**Strain along [010] under uniaxial stress that gives MgZn2O3 (Cmc2_1) the wanted volume per atom**

This run series determines the strain along [010] under uniaxial stress at which the volume per atom of MgZn2O3 (Cmc2_1) reaches 11.82 Å³, within 0.01 Å³. Each run is a PBEsol calculation in VASP. Runs are possible only at the following settings: -3, -2, -1 and 0 %.

A first calculation is made at 0 %. It returns 11.86 Å³.

The value so far is too high. Since stretching a crystal usually gives it more volume, the next setting is taken from the side this points to. That setting is −1 %. It gives 11.82 Å³. This value lies within the tolerance. The search is complete after two runs.